At which biaxial strain in the (0001) plane does the density of ZnO (wurtzite) reach 5.75 g/cm³, within 0.01 g/cm³? Calculations with Tersoff in LAMMPS answer this. Calculations are available only at the following settings: -1.5, -1, -0.5 and 0 %.

Starting at 0 %, the run gives 5.73 g/cm³. The value so far is too low. Since stretching a crystal usually lowers its density, the next run moves to -0.5 %, which gives 5.76 g/cm³. With this value inside the tolerance, no further runs are needed. Interpolating between the runs puts the exact value of 5.75 g/cm³ at about -0.333 %.